Candidate search for a specified effective hole mass among crystals of three elements

Among 9 crystals of three elements, a crystal with an effective hole mass of 2.0 mₑ, within 0.1 mₑ, was sought. Candidates were calculated one after another using r2SCAN+rVV10 in the unnamed code.

The following values of minimum direct gap, one per candidate, came from earlier calculations.

| candidate | structure | minimum direct gap (eV) |
|---|---|---|
| Zn2HgTe3 | P1 | 0.681 |
| SrNb6O16 | Amm2 | 2.876 |
| ZnSnTe2 | P-6m2 | 1.165 |
| VGa3O7 | R3m | 3.737 |
| AlB3N4 | C2/m | 3.053 |
| In2ICl | Amm2 | 1.476 |
| WMoS4 | P-6m2 | 1.585 |
| ZnPbTe2 | P6_3mc | 1.628 |
| Ga3InSe4 | P3m1 | 1.127 |

Among crystals of three elements, a larger minimum direct gap had mostly gone with a larger effective hole mass in earlier results, and the choice was guided by this.

1. For the first candidate, ZnPbTe2, the calculated effective hole mass was 0.7 mₑ.
2. The result was below the target, so the next candidate had a larger minimum direct gap. This was AlB3N4 (3.053 eV), which gave 1.3 mₑ.
3. Being too low, the value called for a crystal with a larger minimum direct gap. VGa3O7, at 3.737 eV, was chosen and gave 2.0 mₑ.

With a result within the tolerance around the target of 2.0 mₑ, this crystal was taken as the match after three runs.